### Selection of crystals that contain oxygen by refractive index at 193 nm

The question was which of 9 crystals that contain oxygen had a refractive index at 193 nm of 1.9, within 0.1. The refractive index at 193 nm was calculated for one candidate at a time with SCAN in VASP. The calculations used structures previously relaxed with r2SCAN. The band gap of each candidate, known from earlier calculations, was as follows.

```
candidate	structure	band gap (eV)
GaCd2AgO4	Ama2	0.0
GaCd2AgO4	I-42m	0.0
W3MoO12	I4mm	0.6
ReW3O12	I4mm	0.0
Sr2SiGeO6	Pmma	1.6
CrW3O12	I4mm	0.0
SrGeO3	cubic perovskite	0.7
SrSiO3	cubic perovskite	3.6
Sr2SiGeO6	P4/mmm	1.8
```

The choice of candidates followed earlier results for crystals that contain oxygen, in which a larger band gap mostly came with a higher refractive index at 193 nm.

First, Sr2SiGeO6 (Pmma) was taken, giving a refractive index at 193 nm of 2.2. The result was too high, so a crystal with a smaller band gap was taken next: SrGeO3, whose band gap is 0.7 eV. It gave 2.3. Against expectation, SrGeO3 moved the result away from the target, showing that the band gap did not settle the matter. A candidate with a smaller band gap was needed because the result was too high. GaCd2AgO4 (Ama2), with 0.0 eV, gave 1.9. The crystal therefore met the requirement, and the search stopped here.